Be (hcp): adjusting pressure to reach a target change in volume per atom

Target: a change in volume per atom of −3.206 % for Be (hcp), with a tolerance of 0.200 %. The setting to vary is the pressure, and the calculations use PBEsol in Quantum ESPRESSO. We can only run the calculations at 1.5, 3, 4.5 and 6 GPa.

We start at 6 GPa and get −4.350 %.
The value from the first run, made at the extreme setting, is too low. With only one direction left, we take 4.5 GPa next. The result is −3.338 %.
With −3.338 % at 4.5 GPa, the target is met. In total we needed two runs.